# How the biaxial strain in the (010) plane controls the density of LiLa2RuO6 (P2_1/c)

The question is this. At which biaxial strain in the (010) plane does the density of LiLa2RuO6 (P2_1/c) reach 6.402 g/cm³, within 0.008 g/cm³? Calculations with PET-OMat-S in UPET will answer it. The choice of setting is limited. A run can be made at -2.25, -1.5, -0.75 and 0 % only.

The first setting is -2.25 %. It gives 6.459 g/cm³. The current value is too high. We recall that stretching a crystal usually lowers its density. This points to -0.75 % as the next setting, and the calculation gives 6.381 g/cm³. The last two runs define a straight line. It meets the target at roughly -1.15 %. The closest setting available is -1.5 %, with a result of 6.420 g/cm³. No available setting meets the target. The results for -1.5 % and -0.75 % enclose 6.402 g/cm³, yet both fall outside the tolerance. Of these, -1.5 % comes nearest, with 6.420 g/cm³. Linear interpolation places the target at about -1.15 %.

The table below lists all runs described above, in the order in which they were made.

```
strain (%)  density (g/cm³)
-2.25                 6.459
-0.75                 6.381
-1.5                  6.420
```